Here we search 13 crystals that contain lithium for a maximum zone-centre phonon frequency without LO shift of 414 cm⁻¹, to within 20 cm⁻¹. Each candidate is calculated in turn with revPBE, using SIESTA 5.4.2. The table below shows each candidate's volume per atom, as found in earlier calculations.

| candidate | structure | volume per atom (Å³) |
|---|---|---|
| LiCrAsI | P3m1 | 22.98 |
| Li3Cd | Fm-3m | 18.40 |
| KLiTa2O6 | R3 | 13.04 |
| Li3Au | Fm-3m | 15.83 |
| LiAl | Fd-3m | 16.37 |
| LiAl2Pd | Heusler | 14.56 |
| LiPd3 | Cu3Au type | 14.96 |
| LiRhO2 | Fd-3m | 10.08 |
| Li3Hg | Fm-3m | 16.95 |
| LiBiO3 | R-3 | 13.85 |
| LiCrAsBr | P3m1 | 20.50 |
| Na2LiNbO4 | P-6m2 | 13.53 |
| Li2ScAlO4 | P-3m1 | 11.70 |

The choice is guided by a trend seen earlier for crystals that contain lithium: those with a larger volume per atom tend to have a lower maximum zone-centre phonon frequency without LO shift.

1. Candidate one is LiCrAsI, and it gives 319 cm⁻¹.
2. Since the value falls short, we turn to LiCrAsBr, with a smaller volume per atom of 20.50 Å³. The result is 305 cm⁻¹.
3. The value for LiCrAsBr drifted away from the target despite its volume per atom. So volume per atom is not all that matters, and the search carries on. Since the value falls short, we turn to Li3Cd, with a smaller volume per atom of 18.40 Å³. The result is 344 cm⁻¹.
4. The last two results, taken on a straight line, suggest a volume per atom of roughly 14.63 Å³. Nearest to that among the rest is LiAl2Pd (14.56 Å³), giving 423 cm⁻¹.

This crystal meets the target, so the search is done.